Finding the strain along [110] under uniaxial stress that gives PbSe (rock salt) a chosen density

Which strain along [110] under uniaxial stress gives PbSe (rock salt) a density of 8.775 g/cm³, within 0.004 g/cm³? To find out, we calculate the density with LDA in CP2K 2026.2 at several settings. Only the settings -1.6, -0.8, 0, +0.8 and +1.6 % are open to calculation, and no values in between can be tried.

Our first calculation is made at 0 %. It gives 8.786 g/cm³. So far the value is too high. Physics gives a clear hint here: stretching a crystal usually lowers its density. Following that hint, we move to +1.6 % and obtain 8.750 g/cm³. A straight line through the last two runs reaches the target at about +0.49 %. The nearest setting available is +0.8 %, which gives 8.774 g/cm³. The search is finished, since this value is close enough to 8.775 g/cm³. It took three runs.